# Which share of Zr replaced by Nb gives the wanted density for ZrC (rock salt)

I looked for the share of Zr replaced by Nb at which ZrC (rock salt) has a density of 7.7 g/cm³, within 0.1 g/cm³. The runs used PBE in ABINIT. Keep in mind that the settings are limited to 0, 33.3, 66.7 and 100 %.

The starting point was 33.3 %, which gave 7.0 g/cm³. That is too low. One run doesn't tell which way to go, so I ran a second one at 66.7 %. It gave 7.3 g/cm³.

The value moved the right way but didn't get there. So I pushed on to 100 %, which gave 7.7 g/cm³. This lies within the tolerance of the target. The search took three runs.

This table sums up the runs above, in order.

```
share replaced (%),density (g/cm³)
33.3,7.0
66.7,7.3
100,7.7
```